**Identifying, among crystals that contain calcium, a crystal with a specified static permittivity**

The search covers 9 crystals that contain calcium, of which one with a static permittivity of 8.4, to within 0.3, is required. Each candidate is calculated individually with PBE in VASP 6.6.1. For each candidate, the band gap has been determined in earlier calculations. These values are collected below.

| candidate | structure | band gap (eV) |
|---|---|---|
| CaSb2O6 | P-31m | 2.68 |
| CaCl2 | rutile | 5.34 |
| K2Ca2AsP | P4mm | 1.47 |
| CaF2 | fluorite | 7.11 |
| CaC2 | I4/mmm | 1.36 |
| Ca2Li2Mg2O5 | P-3m1 | 4.02 |
| CaCO3 | Ama2 | 4.59 |
| BaCaZr2O6 | Pmm2 | 3.26 |
| CaHBr | P6_3/mmc | 3.28 |

Among crystals that contain calcium, a larger band gap has in earlier results mostly gone together with a lower static permittivity. The search draws on this tendency. The first candidate is CaHBr, for which the static permittivity comes out as 13.3. Since the value exceeds the target, the next candidate should have a larger band gap. The choice falls on Ca2Li2Mg2O5 (4.02 eV), which gives 13.0. This result is too high, so a crystal with a larger band gap is taken next: CaCl2, with a band gap of 5.34 eV. It gives 7.1. A straight line through the preceding two results meets the target at a band gap of approximately 5.05 eV. The candidate closest to this is CaCO3, with 4.59 eV, and it yields 8.4. Accordingly, this is the crystal that was looked for, and no further candidates need be examined.